Dependence of the maximum atomic spin moment of MnAl2CoPt4 (R-3m) on pressure

The pressure at which MnAl2CoPt4 (R-3m) has a maximum atomic spin moment of 3.46 μB (tolerance 0.01 μB) is determined from a series of LDA calculations with FLEUR. All structures had been relaxed with PBEsol before these calculations. Calculations are available only at 0, 5, 10 and 15 GPa.

Run 1: 0 GPa, result 3.54 μB. Run 1 was placed at a boundary setting and returned a value above the target. All remaining candidates lie on one side of it. The next run, at 5 GPa, returned 3.50 μB. By a linear estimate from the two latest runs, the target lies at about 10.0 GPa. The run is made at 10 GPa, the nearest possible setting, and gives 3.46 μB. This is within the tolerance of the target, and the search ends.